**A survey of crystals that contain carbon in pursuit of a target net spin moment per atom**

Among 11 crystals that contain carbon, the search is for a crystal with a net spin moment per atom of 0.61 μB, allowing 0.06 μB. Each candidate's net spin moment per atom is computed in turn with LDA in Quantum ESPRESSO. The geometries were not optimised in these calculations but taken from an earlier relaxation with PBE.

Previous calculations have established the density of states near the Fermi level of all the candidates, which are summarised in the table below.

```
candidate  structure  DOS within 0.2 eV of the Fermi level (states/eV per atom)
Mn3SnC         Pm-3m                                                        0.8
Ti4CrC5         R-3m                                                        0.3
Mn6Hg2CN      P4/mmm                                                        1.1
Nb2VCN2         I4mm                                                        0.7
Hf4VCN4          R3m                                                        0.4
Mn6Cd2CN      P4/mmm                                                        1.1
RuWCN           Pmm2                                                        0.8
CrMoC2          R-3m                                                        0.7
FeNiC2O6         R-3                                                        0.5
CoCuC2          Amm2                                                        0.7
CrMoC2        P4/mmm                                                        0.7
```

The choice of candidates is guided by a trend seen in earlier results for crystals that contain carbon, in which a higher density of states near the Fermi level is mostly accompanied by a larger net spin moment per atom.

1. The first calculation, for Ti4CrC5, yields 0.01 μB.
2. Since the value is too low, the next candidate should have a higher density of states near the Fermi level. Hf4VCN4, with 0.4 states/eV per atom, gives 0.00 μB.
3. Contrary to expectation, Hf4VCN4 lies further from the target. The density of states near the Fermi level alone does not decide the outcome, and the search goes on. With the value below the target, Nb2VCN2 is chosen for its higher density of states near the Fermi level of 0.7 states/eV per atom. Its result is 0.00 μB.
4. With the value below the target, Mn6Hg2CN is chosen for its higher density of states near the Fermi level of 1.1 states/eV per atom. Its result is 1.70 μB.
5. The result exceeds the target, and the search turns to a lower density of states near the Fermi level. The choice is Mn3SnC, at 0.8 states/eV per atom, which yields 0.63 μB.

This crystal is therefore the one sought, and the search ends here.